# Finding the biaxial strain in the (001) plane that gives MnNi4Cu3 (I4/mmm) the wanted volume per atom

Our question is this: which biaxial strain in the (001) plane brings the volume per atom of MnNi4Cu3 (I4/mmm) to 11.78 Å³, to within 0.01 Å³? To find out, we run calculations with MACE-MPA-0 in MACE 0.3.16. For this question, the runs are limited to 0, +0.5, +1 and +1.5 %. Other settings cannot be computed here.

The calculation at 0 % comes first and gives 11.70 Å³. So far the value is too low. Here some physics helps: stretching a crystal usually gives it more volume. Following that, we try +0.5 % and get 11.74 Å³.

Following a straight line through the last two runs, the target should be at about +1.00 %. So we try +1 %, the nearest available setting, and get 11.78 Å³. So the answer is +1 %, where the value is 11.78 Å³. That took three runs in all.